The question here is which of the 10 crystals that contain oxygen comes to an effective electron mass of 0.094 mₑ, to within 0.020 mₑ. Calculations are done one candidate at a time, with PBEsol in SIESTA. Before these calculations, all geometries had been optimised using PBE.

Previous calculations supply the band gap of each candidate, shown in the table that follows.

```
candidate,structure,band gap (eV)
SrCaZr2O6,P4/mmm,3.157
Mg5Zn2O7,I4/mmm,2.404
Zn5CdO6,Pmm2,0.439
Zn2P2O7,C2/m,3.709
TiSnPb2O6,Pmm2,1.660
Ta2O5,Pmmn,2.099
LuScTa2O8,P2,3.925
MgHfSi2O7,C2,4.716
LaYGa2O6,P4/mmm,2.941
SnO2,Pa-3,0.364
```

For crystals that contain oxygen, earlier results link a larger band gap to a larger effective electron mass in most cases, so candidates were chosen with this in mind. First candidate: SrCaZr2O6, 0.490 mₑ. As the result exceeds the target, the next candidate has a smaller band gap. Ta2O5 (2.099 eV) yields 0.444 mₑ. Too high. Moving to a smaller band gap, the search takes Zn5CdO6, at 0.439 eV, which returns 0.089 mₑ. As this is close enough to the target of 0.094 mₑ, no further crystals were examined.